To find which of 11 crystals of three elements has a density of 4.30 g/cm³ within 0.20 g/cm³, candidates are calculated one at a time with PBEsol in VASP 6.6.1.

The table below gives the mean atomic mass of every candidate, which is known in advance.

\begin{tabular}{lr}
\hline
candidate & mean atomic mass (u) \\
\hline
V3WP4 (P-3m1) & 57.57 \\
PdPtSn8 (C222) & 125.12 \\
LaRuC (P4/nmm) & 84.00 \\
AlCoCu2 (P4mm) & 53.25 \\
Al5BAs6 (Pmm2) & 49.60 \\
RbK3Cl4 (Pm-3m) & 43.07 \\
SrSn2P2 (P-3m1) & 77.40 \\
NiMoSi2 (P2\_1) & 52.70 \\
Li2InPt (F-43m) & 80.95 \\
Nb6GaPt (Pm-3) & 102.78 \\
ZrHf3O8 (P2/m) & 62.89 \\
\hline
\end{tabular}

Earlier results for crystals of three elements show that those with a higher mean atomic mass mostly have a higher density. This guides the choice of the next candidate. First, ZrHf3O8 is calculated. Its density is 8.40 g/cm³. That is too high, so a crystal with a lower mean atomic mass comes next: RbK3Cl4, whose mean atomic mass is 43.07 u. It gives 2.25 g/cm³. A straight line through the last two results puts the target at a mean atomic mass of about 49.68 u. Among the crystals left, Al5BAs6 comes nearest, at 49.60 u, and gives 3.88 g/cm³. A linear estimate places the target at a mean atomic mass of about 51.28 u. The nearest candidate still available is NiMoSi2, with 52.70 u, and its result is 6.83 g/cm³. The search ended without a match. Judging by the results so far and the rule that guided the search, the wanted crystal should have a mean atomic mass between 49.60 u and 52.70 u, but none of the untried candidates falls in that range. The closest result was that of Al5BAs6, at 3.88 g/cm³.